Candidates from crystals that contain cobalt for a required mean nearest-neighbour distance

Which of 15 crystals that contain cobalt has a mean nearest-neighbour distance of 2.312 Å, within 0.030 Å? The mean nearest-neighbour distance is calculated with PBE in Quantum ESPRESSO, one candidate at a time.

Each candidate's mean atomic mass, known beforehand, is listed below.

```
candidate              mean atomic mass (u)
TaCo3 (Cu3Au type)                    89.44
CrCoO4 (Cmcm)                         29.15
NbCoSb (half-Heusler)                 91.20
Fe2CoNi (P4mm)                        57.33
TiCoSi (P-62m)                        44.96
CaFeCoBi2 (I-4m2)                    114.56
CoNi3Si8 (P4/mmm)                     38.31
CoNiSi2As2 (R3m)                      53.94
HfCoSb (half-Heusler)                119.73
CoAs2 (Pa-3)                          69.59
Li2Co3SbO8 (R-3m)                     31.46
CoSnN2 (P3m1)                         51.41
CoNiSi4Ge2 (Pm)                       46.90
FeCoNi2 (Heusler)                     58.04
Co3NiRu4 (P4/mmm)                     79.97
```

Past results for crystals that contain cobalt: where the mean atomic mass is higher, the mean nearest-neighbour distance is mostly larger too. Choosing candidates on that basis. Started with Co3NiRu4. Its mean nearest-neighbour distance comes out at 2.535 Å. The value is too high, so the next pick has a lower mean atomic mass. FeCoNi2, with 58.04 u, gives 2.449 Å. Since the last result is too high, tried TiCoSi (a lower mean atomic mass, 44.96 u) and got 2.414 Å. Too high, so next a crystal with a lower mean atomic mass: CoNi3Si8 (mean atomic mass 38.31 u), which gives 2.328 Å. This is the crystal sought (target 2.312 Å). Search stopped after four runs.